In this part we want to find the pressure at which the mean nearest-neighbour distance of HfGeO4 (P-4m2) reaches 1.935 Å, within 0.001 Å. To answer this we ran calculations with PET-OMat-S+D3(BJ) in UPET 0.3.1. The runs were limited to 0, 4, 8 and 16 GPa, so no other settings were available to us.

The first run, at 0 GPa, gives 1.946 Å. Since pressure usually brings the atoms closer together and our value was too high, it made sense to try 8 GPa next. That run gave 1.936 Å. That is within the tolerance, so the search stops here.